**Selection from crystals that contain indium by minimum direct gap**

Target: a minimum direct gap of 0.57 eV within 0.06 eV, among 12 crystals that contain indium. Each candidate was calculated individually with r2SCAN+rVV10 using VASP.

The table below lists the volume per atom of each candidate as known from earlier calculations.

```
candidate   structure  volume per atom (Å³)
AlIn2As3         P3m1                26.269
InSe             C2/m                26.778
AlGaIn2Sb4      P-42m                31.732
Ga3InS4          P3m1                22.654
GaIn7TeSe7       P3m1                29.604
AlIn2P3          P3m1                23.679
AlIn3P4          P3m1                24.127
AlIn2Sb3         P3m1                32.854
Ga3In3WO12         R3                11.248
InBr             Cmcm                31.271
YScInN3          Imm2                12.881
Ga2InAs3         P3m1                24.392
```

The choice of candidates relied on earlier results for crystals that contain indium, in which the minimum direct gap is mostly smaller where the volume per atom is larger. First, AlGaIn2Sb4 was calculated. The result is 0.48 eV. The value lies below the target. GaIn7TeSe7, whose volume per atom is smaller at 29.604 Å³, was calculated next and gives 0.56 eV. The result matches the target of 0.57 eV within the tolerance, so this is the crystal sought.